Search for the pressure that gives NiPd2PtSi4 (Pm) a target lattice parameter b

At which pressure does NiPd2PtSi4 (Pm) have a lattice parameter b of 3.464 Å? A deviation of up to 0.002 Å is accepted. The search uses PBE calculations run in SIESTA 5.4.2. Only the settings 0, 1.5, 3, 4.5 and 6 GPa are available for runs.

At 4.5 GPa, the first run gives 3.451 Å. The last result was too low. It follows from physics that pressure usually shortens the lattice parameters. The search accordingly proceeds to 1.5 GPa. The run gives 3.475 Å.

By a straight line through the last two points, the target lies near 2.9 GPa. 3 GPa is the nearest setting available. It yields 3.463 Å. The condition is fulfilled. No further runs are needed.

Every run described above appears in the next table. The order matches the order of the calculations.

```
pressure (GPa)  b (Å)
4.5             3.451
1.5             3.475
3               3.463
```